The task here is to find the pressure that brings the minimum direct gap of Sr2HfSnO6 (C2/m) to 5.97 eV, with a tolerance of 0.02 eV. The answer comes from calculations with HSE06@PBE using GPAW. The crystal structures were relaxed beforehand with PBE, a different method from the one used for these values. Calculations are available only at the following settings: 0, 1.5, 3 and 4.5 GPa.

Our starting point is 0 GPa, which gives 5.63 eV. Since the first run already sat at one end of the range of settings and its value was too low, the remaining candidates all lie on one side of it. Of these, 1.5 GPa comes next, and it gives 5.74 eV. Taking the last two runs and joining them with a straight line, we expect the target at roughly 4.6 GPa. The closest available setting, 4.5 GPa, gives 5.96 eV. That is close enough to 5.97 eV, and the search stops after three runs.

For reference, the runs described above are collected in the following table, in the order they were carried out.

```
pressure (GPa)  minimum direct gap (eV)
0                                  5.63
1.5                                5.74
4.5                                5.96
```